**Zn8SeS7 (Pm): adjusting strain along [010] under uniaxial stress to reach a required mean nearest-neighbour distance**

Problem: determine the strain along [010] under uniaxial stress that gives Zn8SeS7 (Pm) a mean nearest-neighbour distance of 2.3317 Å ± 0.0005 Å. Method: PET-MAD-S 1.6+D3(BJ), as run in UPET 0.3.1. Runs can be carried out at -1.5, 0, +1.5 and +3 %, and at no other setting.

A first calculation at 0 % gives 2.3291 Å.
Result so far: too low. Physical basis for the next step: stretching a crystal usually moves its atoms apart. Next setting: +1.5 %, giving 2.3318 Å.
The result lies within the tolerance of the target value, and the search stops after two runs.
Interpolation between the calculated points puts exactly 2.3317 Å near +1.44 %.